## Search over number of layers for a chosen electron affinity of GaSe (P6_3/mmc)

For GaSe (P6_3/mmc), the number of layers is sought at which the electron affinity comes to 4.26 eV (within 0.01 eV). Calculations with rev-vdW-DF2 in VASP were used for this. All structures were relaxed with PBE+D3(BJ) before these calculations were carried out. Calculations can be carried out at 1, 2, 3 and 4 layers only.

Starting at 4 layers, the result is 4.38 eV.

A result that is too high at the edge of the range leaves only one direction open. Accordingly, 3 layers was chosen next, giving 4.34 eV.

The direction was correct but the step was too short. At 2 layers, further along, 4.26 eV is obtained.

The target of 4.26 eV is thus met within tolerance, and the search stops here.